Among 13 crystals of two elements, I looked for one with a density of 3.212 g/cm³ (within 0.400 g/cm³), calculating the candidates one after another with HSE06 in the unnamed code. The mean atomic mass, known beforehand for all candidates, is given in the table below.

| candidate | mean atomic mass (u) |
|---|---|
| AlPt (CsCl type) | 111.03 |
| InSe (rock salt) | 96.90 |
| CoMo (CsCl type) | 77.44 |
| PdSi2 (Pnnm) | 54.20 |
| PtRh3 (I4/mmm) | 125.95 |
| Al2Os (Pnma) | 81.40 |
| NbPt2 (I4/mmm) | 161.02 |
| TaNb5 (F-43m) | 107.58 |
| CaF2 (fluorite) | 26.02 |
| Mo2C (Pnnm) | 67.97 |
| PdGe (NiAs type) | 89.53 |
| GaCu7 (Fm-3m) | 64.32 |
| Ru3Mo (P6_3/mmc) | 99.79 |

Since earlier results for crystals of two elements show that a higher mean atomic mass mostly comes with a higher density, that relation is used to decide which candidate to try.

Starting with NbPt2, the calculation gives 16.663 g/cm³. Being too high, this calls for a candidate with a mean atomic mass that is lower. CaF2, at 26.02 u, gives 3.173 g/cm³. This is the one we were after, which ends the search after two runs.